At which pressure does the band gap of Ba2ZrTiO6 (P4/mmm) come to 2.305 eV, within 0.008 eV? PBEsol calculations in VASP were used to find out. Runs were possible only at 0, 4, 8, 12 and 16 GPa.

The search started at 0 GPa, which gave 2.208 eV.

The initial setting was at one end of the range, and the result was too low. All remaining candidates lay on one side of it. The next run used 8 GPa and gave 2.301 eV. That value lay within the tolerance, and the search was closed.